**Search among crystals of space group P3m1 for a set mean nearest-neighbour distance**

The aim is to find which of 15 crystals of space group P3m1 has a mean nearest-neighbour distance of 2.39 Å, to within 0.02 Å. The mean nearest-neighbour distance is calculated for one candidate at a time with HSE06 in the unnamed code. The table below gives the known mean atomic mass of every candidate.

```
candidate    mean atomic mass (u)
VW3CN3                      82.06
RbK2Nb3O9                   39.09
Ta2Nb2CN                    95.62
CoNi2W2Si4                  72.93
Nb2CoNi2Si4                 52.72
CoNi2Mo2Si4                 53.40
NiAuPdSn                   120.20
ZrZnN2                      46.15
AlGa3As3N                   59.37
CoPd2W2Si4                  83.53
SiGe                        50.36
Ta2V2CN                     81.63
HfMoSi2C4                   47.33
VMoSi2C4                    31.39
MgZrN2                      35.89
```

The choice is guided by earlier results for crystals of space group P3m1: in these, the mean nearest-neighbour distance is mostly larger where the mean atomic mass is higher. The first candidate is ZrZnN2, with a mean nearest-neighbour distance of 2.04 Å. As the result is too low, the search moves to a higher mean atomic mass, choosing CoPd2W2Si4 (83.53 u). This gives 2.38 Å. This is the crystal that matches 2.39 Å, so the search finishes here.